Target band gap search in crystals that contain lead

This search goes through 11 crystals that contain lead, calculating the band gap of each in turn with PW91 in FLEUR MaX-R8.1, until one reaches 0.684 eV within 0.070 eV. Geometries come from an earlier relaxation with PBEsol.

Each candidate's mean atomic mass is known in advance and listed below.

| candidate | mean atomic mass (u) |
|---|---|
| Ca2Si3Pb3 (P-4m2) | 98.3 |
| Pb3SeS2 (P-3m1) | 127.4 |
| PbZrO3 (cubic perovskite) | 69.3 |
| VPb3 (Pm-3n) | 168.1 |
| TiSnPb2O6 (P4/mmm) | 67.7 |
| Cd2SnPb2Se5 (R3m) | 115.3 |
| MgZnPbS3 (P3m1) | 65.5 |
| CdPbTe2 (R-3m) | 143.7 |
| SnPb3 (C2/m) | 185.1 |
| Pb2TeSe (R-3m) | 155.2 |
| Ca2Sn3Pb3 (P-4m2) | 132.2 |

Guiding the choice is a trend from earlier results for crystals that contain lead: those with a higher mean atomic mass mostly have a smaller band gap. For Ca2Si3Pb3, the first candidate, the band gap is 0.000 eV. Too low. Turning to a lower mean atomic mass, the next candidate is MgZnPbS3 (65.5 u), which gives 0.713 eV. That matches the target of 0.684 eV, so this is the crystal the search was looking for. Total: two runs.